At which shear strain between [001] and [100] does the minimum direct gap of AlPbS2F (P4/mmm) reach 0.75 eV, within 0.01 eV? I answer this with PBEsol calculations in Quantum ESPRESSO. Only the settings 0, +2.25, +4.5 and +6.75 % can be calculated here.

At 0 %, the first result is 0.78 eV. At the extreme setting used first, the computed value is too high. The remaining settings lie on a single side, and +4.5 % is taken next. It gives 0.68 eV. A linear estimate gives about +1.4 %. The nearest setting to that is +2.25 %, where the result is 0.75 eV. That is close enough to the target of 0.75 eV, and the search ends here.